Finding a crystal with a wanted volume per atom among crystals that contain vanadium

Target: a volume per atom of 11.070 Å³, within 0.600 Å³, among 10 crystals that contain vanadium. Candidates are computed one by one using PBE+D3(BJ) in GPAW.

Candidates and their mean atomic mass, known beforehand:

```
candidate,structure,mean atomic mass (u)
VMoS4,P-3m1,45.9
NbVW2SeS7,Pm,67.9
VPtSe3S,P3m1,85.8
VBiTe4,Pmn2_1,128.4
NbVO4,P-6m2,34.6
V2WMoO10,P-4,38.7
Hf2VSe6,C2/m,98.0
Hf3VS8,P2/m,70.2
VSnTe4,P3m1,113.3
VWS4,C2/m,60.5
```

Among crystals that contain vanadium, a higher mean atomic mass has mostly gone with a larger volume per atom in earlier results. The choice follows this.

First up is VBiTe4: 28.562 Å³. Too high. Next is NbVO4, with the lower mean atomic mass of 34.6 u, giving 11.365 Å³. This lies close enough to the target of 11.070 Å³, which makes this crystal the answer.